The target is a Fermi velocity of 12.51 ×10⁵ m/s for MgAg3 (Cu3Au type). A deviation of up to 0.03 ×10⁵ m/s is acceptable. We change the biaxial strain in the (001) plane and calculate with LDA in FLEUR. All structures had been relaxed in advance. That relaxation used PBEsol, a different method. Keep in mind that only a few settings are available. They are 0, +0.5, +1 and +1.5 %.

Let us start with 0 %. The result is 12.62 ×10⁵ m/s. The first run sat at one end of the range of settings, and its result came out too high. That leaves settings on one side only. The next run, at +0.5 %, gives 12.51 ×10⁵ m/s. This result is within the tolerance. No more runs are needed.